Indium-doped crystals and the search for a wanted change in volume per atom

The task is to find, among 13 indium-doped crystals, a crystal with a change in volume per atom of 2.383 % within 0.080 %. We use r2SCAN in VASP and treat the candidates one by one.

The table below lists the distance to the site's neighbours for every candidate, taken from earlier calculations.

| candidate | crystal structure | defect | mean distance to neighbours (Å) |
|---|---|---|---|
| Mg2Si | antifluorite | In-doped, cell of 24 atoms | 2.7657 |
| SiGeSn | P3m1 | In-doped, cell of 24 atoms | 2.6898 |
| Si5GeSnC5 | R3 | In-doped, cell of 24 atoms | 2.1601 |
| Si4GeSn | Cm | In-doped, cell of 36 atoms | 2.6278 |
| LiAuSn2 | P-3m1 | In-doped, cell of 36 atoms | 3.0134 |
| Mg2ZnO3 | P-6m2 | In-doped, cell of 48 atoms | 2.1503 |
| Ti3Au | Pm-3n | In-doped, cell of 32 atoms | 2.9031 |
| GeSiC2 | P-4m2 | In-doped, cell of 32 atoms | 2.1521 |
| SiGe3 | C2/m | In-doped, cell of 32 atoms | 2.5635 |
| Cd2Hg2Te3Se | R3m | In-doped, cell of 32 atoms | 2.8394 |
| Nb3Ge | Pm-3n | In-doped, cell of 32 atoms | 2.9602 |
| HfWO4 | Cmmm | In-doped, cell of 24 atoms | 2.1767 |
| Mg3ZnO4 | P3m1 | In-doped, cell of 32 atoms | 2.1178 |

The choice of the next candidate follows a trend seen in earlier results for indium-doped crystals: a larger distance to the site's neighbours mostly comes with a smaller change in volume per atom. We begin with In-doped Cd2Hg2Te3Se, which gives 0.837 %. We are below the target and move to In-doped HfWO4, whose distance to the site's neighbours of 2.1767 Å is smaller. This gives 1.495 %. Since the result falls short of the target, the next candidate has a smaller distance to the site's neighbours. We take In-doped Mg3ZnO4 (2.1178 Å) and find 2.848 %. From a linear estimate through the last two points, the target requires a distance to the site's neighbours near 2.1380 Å. The nearest remaining candidate is In-doped Mg2ZnO3, at 2.1503 Å, which gives 2.255 %. This search does not reach its target of 2.383 %. After four runs, the results and the guiding rule confine the distance to the site's neighbours of the wanted crystal to values between 2.1178 Å and 2.1503 Å, a range that no untried candidate occupies. The value nearest to it is 2.255 %, obtained for In-doped Mg2ZnO3.